This search asks which of 13 crystals of space group P31m reaches a mean nearest-neighbour distance of 1.800 Å, with a tolerance of 0.030 Å. The calculations use PBE in VASP 6.6.1 and treat the candidates one by one.

The table below gives the mean atomic mass of each candidate, a value we already know before the search begins.

| candidate | mean atomic mass (u) |
|---|---|
| Ga6AsN5 | 47 |
| Cu6Br5Cl | 68 |
| Al5InAs6 | 58 |
| Al2GaB3P3N3 | 24 |
| Al5InP6 | 36 |
| Si5Ge | 36 |
| AlGa2B3P3N3 | 28 |
| Si5C | 25 |
| TaVN2 | 65 |
| Mg6Te5Se | 72 |
| Al3Ga3Sb3AsP2 | 66 |
| AlIn5P6 | 66 |
| Al6Sb3As2P | 59 |

A helpful pattern comes from earlier results for crystals of space group P31m: when the mean atomic mass is higher, the mean nearest-neighbour distance is mostly larger too. We use this to decide where to look.

Our first choice is Al3Ga3Sb3AsP2. Its mean nearest-neighbour distance turns out to be 2.485 Å. This is too high, so we next try a crystal with a lower mean atomic mass: Si5C, whose mean atomic mass is 25 u. It gives 2.102 Å. To bring the value down toward the target, we pick a crystal with a lower mean atomic mass, namely Al2GaB3P3N3 with 24 u. It yields 1.780 Å. Since this result falls within the tolerance, we have found the crystal that matches 1.800 Å, after three runs.